### Adjustment of strain along [001] under uniaxial stress to reach a specified phonon-limited electron mobility at 300 K along the stress for AlAs (zinc blende)

For AlAs (zinc blende), the strain along [001] under uniaxial stress yielding a phonon-limited electron mobility at 300 K along the stress of 318 cm²/(V s) to within 20 cm²/(V s) is sought. PBEsol calculations with Quantum ESPRESSO are used for this purpose. The mobility also draws on other calculations: HSE06 bands from VASP, and GGA electron–phonon couplings from Quantum ESPRESSO. Calculations were restricted to -1, -0.5, 0, +0.5 and +1 %.

At 0 %, a value of 460 cm²/(V s) is obtained.

A value above the target is obtained, so a second point is required to establish the trend. At +1 %, 604 cm²/(V s) results.

A straight line through the last two runs reaches the target at about -0.99 %. The nearest available setting, -1 %, gives 269 cm²/(V s).

From a straight line through the two most recent results, the target is expected at about -0.71 %. At -0.5 %, the nearest available setting, 318 cm²/(V s) is obtained.

The result falls within the tolerance, and the search was terminated at this point.